Task: determine the biaxial strain in the (001) plane for which the volume per atom of K3TaO8 (I-42m) equals 14.726 Å³ to within 0.030 Å³, using PET-OMAD-S calculations in UPET 0.3.1. The runs are restricted to -1.5, -0.75, 0, +0.75 and +1.5 %, and no other settings are available.

A first calculation at 0 % yields 14.969 Å³.

So far the result is too high, and stretching a crystal usually gives it more volume. This points to −0.75 %, where we obtain 14.856 Å³.

A straight line through the two latest results meets the target near −1.61 %, so the next run is at −1.5 %: 14.733 Å³.

That is close enough to the target, so we stop here.